The question in this section is which of 13 crystals with the Heusler structure has a minimum optical phonon frequency of 68.1 cm⁻¹, to within 6.0 cm⁻¹. The minimum optical phonon frequency was calculated one candidate at a time with PET-OMat-S in UPET 0.3.1.

The table below lists the volume per atom of each candidate, taken from earlier calculations.

```
candidate,volume per atom (Å³)
Ac2ZnHg,31.7
MnAu2Sn,18.9
TaV2W,15.2
Sc2ZnPd,18.5
TiFe2Sn,13.8
Ni2CuW,12.3
AlNi2Ge,12.2
Co2NiSi,10.7
Cr2GaCo,12.6
Li2MgSn,18.5
TiCu2Ag,14.3
Ti2CuMo,15.1
TaRu2W,15.6
```

Among crystals with the Heusler structure, previous results show that the minimum optical phonon frequency is mostly lower where the volume per atom is larger, so the choice was guided by the volume per atom. I began with Co2NiSi, which gives 204.4 cm⁻¹. Since the result is too high, I moved to MnAu2Sn, whose volume per atom is larger at 18.9 Å³, and this gives 74.0 cm⁻¹. The result is within the tolerance of the target, which means this is the crystal being looked for. The search took two runs.